Adjustment of strain along [100] under uniaxial stress to obtain a given volume per atom in NbW2Mo (Pm)

At which strain along [100] under uniaxial stress does the volume per atom of NbW2Mo (Pm) come to 16.367 Å³, within a tolerance of 0.007 Å³? This is established through calculations with PET-MAD-S 1.6 using UPET. For this purpose, computations are limited to the values -0.75, 0, +0.75 and +1.5 %.

The first run, at -0.75 %, gives 16.317 Å³. It is known that stretching a crystal usually gives it more volume. As the value at this stage is too low, the search proceeds to +0.75 %, which gives 16.420 Å³. A straight line fitted to the last two values meets the target at approximately -0.02 %. The run at 0 %, the setting closest to this estimate, returns 16.370 Å³. The result is therefore close enough to the target of 16.367 Å³, and the search ends after three runs.

For reference, the runs are tabulated below in the order of their execution.

```
strain (%)  volume per atom (Å³)
-0.75                     16.317
0.75                      16.420
0                         16.370
```